**Choosing the strain along [010] under uniaxial stress that gives Sb2S3 (Pnma) a wanted uniaxial stress**

The question is at which strain along [010] under uniaxial stress the uniaxial stress of Sb2S3 (Pnma) reaches 1.20 GPa, within 0.10 GPa. Calculations with PBE+D3(BJ) in VASP answer it. Runs can be carried out at -1.5, -0.75, +0.75 and +1.5 % and at no other settings.

A first calculation at −1.5 % yields −1.26 GPa.
The last value was too low. It is known that more stretching needs more tensile stress. We therefore try −0.75 %. With this setting the result is −0.61 GPa.
A straight line through the two latest runs suggests about +1.34 %. The run is made at +1.5 %, the closest available setting. It gives 1.17 GPa.
That meets the target of 1.20 GPa. No further runs are needed.